With r2SCAN in the unnamed code, 12 crystals that contain rhodium are calculated one at a time until a formation energy within 0.0400 eV/atom of −0.3416 eV/atom is found.

The candidates with their known mean atomic mass are as follows.

| candidate | structure | mean atomic mass (u) |
|---|---|---|
| VRh8 | I4/mmm | 97 |
| Al3NiRh2 | P-3m1 | 58 |
| Al2CuRh3 | P4/mmm | 71 |
| Al3RhRu2 | Cmmm | 64 |
| Ta3Rh | Pm-3n | 161 |
| TiAlCoRh | P4mm | 59 |
| CuRh | P3m1 | 83 |
| Rh9Mo | P-6m2 | 102 |
| AuRhSn2 | P-3m1 | 134 |
| LaLuRh6B4 | P6/mmm | 81 |
| TiAl5Rh | P4/mmm | 41 |
| NaLuRhSb | P4_222 | 106 |

Among crystals that contain rhodium, earlier calculations indicate that a higher mean atomic mass usually goes with a higher formation energy, and the search is guided accordingly.

Al3NiRh2 is calculated first, giving a formation energy of −0.9527 eV/atom.

This is too low, so a crystal with a higher mean atomic mass is taken next: NaLuRhSb, with 106 u. It gives −0.4676 eV/atom.

Since the value lies below the target, AuRhSn2 is chosen for its higher mean atomic mass of 134 u. Its result is −0.3358 eV/atom.

This is the crystal that was sought, and the search ends.